Lattice parameter c of Cu3Sn (Pmmn) as a function of share of Cu replaced by Ni

Question: at which share of Cu replaced by Ni does the lattice parameter c of Cu3Sn (Pmmn) reach 4.685 Å, within 0.010 Å? We answer this with r2SCAN calculations in VASP 6.6.1. Runs can be done at 0, 16.7, 50 and 100 % and nowhere else. Any answer has to come from one of these settings.

The search begins at 16.7 %, with a result of 4.764 Å. We are above the target. With one point the direction is unclear, so the next run is at 100 %. It yields 4.496 Å. From a linear estimate, the target lies at about 41 %. We pick 50 %, the nearest available setting, and get 4.682 Å. This matches 4.685 Å within the tolerance. No further runs are needed.